Finding the biaxial strain in the (010) plane that gives In5As3P2 (Imm2) the wanted minimum direct gap

Our question is this: which biaxial strain in the (010) plane brings the minimum direct gap of In5As3P2 (Imm2) to 0.311 eV, to within 0.010 eV? To find out, we run calculations with r2SCAN in the unnamed code. Only the settings -1, 0, +1 and +2 % can be used for the runs, so we have to pick from this list.

The first run, at 0 %, gives 0.395 eV. Since the value is too high and we do not yet know which way to go, we add a run at -1 %, which gives 0.418 eV. The last change went in the wrong direction. On the other side, at +1 %, the result is 0.313 eV. That is close enough to the target of 0.311 eV, so the search stops here after three runs.

The runs described so far are gathered in the table below, from first to last.

| strain (%) | minimum direct gap (eV) |
|---|---|
| 0 | 0.395 |
| -1 | 0.418 |
| 1 | 0.313 |